The aim is to find the pressure at which Cs2O (R-3m) attains an elastic constant C12 of 22 GPa, to within 1 GPa. Calculations with PBEsol in VASP 6.6.1 provide the answer. Only the settings 0, 1.5, 3 and 4.5 GPa enter the calculations, so the answer must come from among them.

We begin at 0 GPa and obtain 7 GPa. With the first run at the edge of the range and its value too low, every remaining candidate lies on one side. The search turns to 3 GPa and obtains 23 GPa. This meets the target of 22 GPa within the tolerance, so no further runs are needed.